# Matching a target transverse speed of sound within a set of crystals that contain tin

The task is to find, among 13 crystals that contain tin, a crystal with a transverse speed of sound of 2.211 km/s, within 0.070 km/s. Each candidate is calculated in turn with MACE-MPA-0 in MACE.

For every candidate, the mean atomic mass is already known and listed here.

```
candidate                  mean atomic mass (u)
CoAuSn2 (P-3m1)                          123.33
CdCu2SnO4 (C2/m)                          52.78
CdCu2SnSeS3 (Cm)                          66.67
In2Ni2SnSb (P-4m2)                        97.92
TiSn3Te4S4 (C2/m)                         86.89
HfGe2SnO8 (Cm)                            47.54
Hf2Ge3SnO9 (P3m1)                         55.84
Nb6HgSn (Pm-3)                           109.59
NaSrSn2O6 (Cmmm)                          44.40
SnSiO3 (cubic perovskite)                 38.96
SiSnC2 (P-4m2)                            42.70
Mg2Sn (antifluorite)                      55.77
Zn2CdSnO4 (Pm)                            53.23
```

In earlier results for crystals that contain tin, mean atomic mass and transverse speed of sound mostly move in opposite directions: a higher mean atomic mass tends to mean a lower transverse speed of sound.

For Zn2CdSnO4, the first candidate, we obtain 1.434 km/s. Since the result is below the target, we pick a crystal with a lower mean atomic mass, namely SnSiO3 (38.96 u). It gives 3.183 km/s. Drawing a straight line through the two latest results suggests a mean atomic mass of about 46.89 u. The closest remaining candidate is HfGe2SnO8 (47.54 u), which gives 3.076 km/s. Since the result is above the target, we pick a crystal with a higher mean atomic mass, namely CdCu2SnO4 (52.78 u). It gives 2.250 km/s. That meets the target of 2.211 km/s, and this crystal is the one we were after.